The task is to find, among 11 crystals that contain strontium, a crystal with a formation energy of -1.338 eV/atom to within 0.100 eV/atom. Each candidate is calculated in turn with r2SCAN in VASP.

For each candidate, the mean nearest-neighbour distance has already been calculated, and these values are collected in the following table.

```
candidate,structure,mean nearest-neighbour distance (Å)
Sr2HfTiO6,C2/m,2.0952
SrCd2Si2,P-3m1,2.7783
Sr2ZrTiO6,I4/m,2.1110
Sr2TaBiO6,P4/mmm,2.2307
Sr2TiSnO6,P4/mmm,2.1375
SrAg2Si2,I4/mmm,2.6469
SrSn2PbO6,P-6m2,2.2328
SrRuO3,Imma,2.0884
Sr2Cl2O,Cmmm,2.7059
Ba4SrSn5O15,P4/mmm,2.2264
Na2SrSiS4,P-42c,2.4436
```

The choice of candidates was guided by earlier results for crystals that contain strontium, in which a larger mean nearest-neighbour distance mostly came with a higher formation energy.

The first calculation, for SrRuO3, yields -2.086 eV/atom. This is too low, so a crystal with a larger mean nearest-neighbour distance comes next: Sr2TaBiO6, whose mean nearest-neighbour distance is 2.2307 Å. It gives -2.535 eV/atom. The result for Sr2TaBiO6 runs against the rule of thumb and away from the target, indicating that the mean nearest-neighbour distance does not fully determine it. The search proceeds. Since the result lies below the target, we turn to a crystal with a larger mean nearest-neighbour distance, namely Na2SrSiS4 (2.4436 Å), which yields -1.379 eV/atom. That places it within the tolerance, and the search concludes after three runs.